Which of 10 crystals that contain tantalum has a bulk modulus of 75.56 GPa, to within 8.00 GPa? The bulk modulus is calculated with PET-MAD-S 1.6 in UPET, one candidate at a time. Earlier calculations give the mean nearest-neighbour distance of each candidate, as listed below.

```
candidate                  mean nearest-neighbour distance (Å)
Ta2Nb2MoC5 (R-3m)                                        2.219
Ta2NbN3 (P-6)                                            2.073
Ba2TaBiO6 (Fm-3m)                                        2.230
TaNbW12 (Cmmm)                                           2.752
Ta2NbV2C5 (Cm)                                           2.131
TiTa2NbN4 (R3m)                                          2.148
TaW2N3 (P-6m2)                                           2.189
LiTaAlP3 (Ama2)                                          2.393
KTaSe3 (cubic perovskite)                                2.751
Ta2Si2Ge3C (Cmm2)                                        2.237
```

Earlier results for crystals that contain tantalum show that those with a larger mean nearest-neighbour distance mostly have a lower bulk modulus. This guides the choice here, though the rule is drawn from crystals that contain tantalum only.

Starting with Ta2NbN3, the result is 270.96 GPa.

Too high. The next candidate should have a larger mean nearest-neighbour distance, so KTaSe3 (2.751 Å) is tried. It gives 72.07 GPa.

The crystal matches the target of 75.56 GPa, so no further crystals need checking.